In this example we search among 9 crystals of space group Pna2_1. The goal is a minimum direct gap of 4.7 eV, within 0.1 eV. We run LDA calculations in CP2K 2026.2, one candidate after another. Here is a table of the mean nearest-neighbour distance for all candidates. The values come from earlier calculations.

```
candidate,mean nearest-neighbour distance (Å)
MgZnO2,1.96
MgSiAs2,2.39
ZnGeN2,1.88
MgSiN2,1.82
MgSiP2,2.30
CdSiN2,1.86
MgSnN2,2.05
MgSiSb2,2.61
MgGeN2,1.89
```

The mean nearest-neighbour distance is a good guide here. For crystals of space group Pna2_1, earlier results show that a larger mean nearest-neighbour distance mostly means a smaller minimum direct gap. We choose candidates with this in mind.

Our first choice is MgSiSb2. For it we obtain 1.1 eV. The result is below what we want. We turn to MgSiN2, which has a smaller mean nearest-neighbour distance of 1.82 Å. Its calculation gives 4.7 eV. That is a match. The crystal meets the target of 4.7 eV, and the search ends after two runs.